The question is at which thickness of a film with (100) faces the mean nearest-neighbour distance of PtSi (Pnma) reaches 2.3678 Å, within 0.0010 Å. I answer it with PBEsol calculations in VASP 6.6.1. The set of settings I can compute is fixed to 5.6, 8.4, 11.2 and 13.9 Å, and no other setting can be checked.

I begin with a run at 13.9 Å and obtain 2.3960 Å. 11.2 Å is my second choice: the first run sat at one end of the available settings and returned a value that was too high, so the remaining options all lie on one side. The run with 11.2 Å gives 2.3914 Å. Moving in the same direction, I run next at 8.4 Å and obtain 2.3864 Å. The direction was right, but the step too short. At 5.6 Å, further on, the result is 2.3681 Å. With this the target is met, and I close the search after four runs.